**Finding a crystal with a chosen surface energy among films that contain indium**

Which of 13 films that contain indium has a surface energy of 1.8 J/m², within 0.1 J/m²? To find out, I calculated the surface energy for one candidate at a time. I used PET-OMAD-S+D3(BJ) in UPET.

Earlier calculations give the mean nearest-neighbour distance for every candidate. We collect them in the following table.

| candidate | crystal structure | film | mean nearest-neighbour distance (Å) |
|---|---|---|---|
| In5SbP4(11-20) | R3m | 8.5 Å | 2.5454 |
| GaInSbAs(11-20) | P3m1 | 10.7 Å | 2.5211 |
| Ga2InN3(100) | Cmc2_1 | 9.9 Å | 1.9286 |
| InN(110) | zinc blende | 8.8 Å | 2.1102 |
| AlInP2(100) | Pmn2_1 | 6.0 Å | 2.3743 |
| Ga3InN4(010) | Cm | 4.9 Å | 1.9042 |
| Al3In2As4P(010) | Imm2 | 8.2 Å | 2.4507 |
| YSc2In2N5(010) | Imm2 | 7.0 Å | 2.2435 |
| InP(10-10) | wurtzite | 10.8 Å | 2.4934 |
| AlGaInAs3(010) | Imm2 | 4.1 Å | 2.4471 |
| InAlN2(100) | Pna2_1 | 8.6 Å | 1.8908 |
| GaIn2AsP2(010) | Imm2 | 8.2 Å | 2.4555 |
| Al3In2As5(100) | Imm2 | 4.1 Å | 2.4524 |

The choice of candidate follows earlier results. For films that contain indium, the surface energy mostly falls as the mean nearest-neighbour distance rises.

The first crystal to be calculated is AlGaInAs3(010). It gives 0.8 J/m². The last result is below the target. So I looked for a smaller mean nearest-neighbour distance. Ga2InN3(100) has a mean nearest-neighbour distance of 1.9286 Å and gives 2.1 J/m². Following a linear estimate, the target should lie at a mean nearest-neighbour distance of about 2.0483 Å. No remaining crystal is closer to this than InN(110), at 2.1102 Å. Its result is 1.8 J/m². The result lies within the tolerance. This crystal is the answer, found after three runs.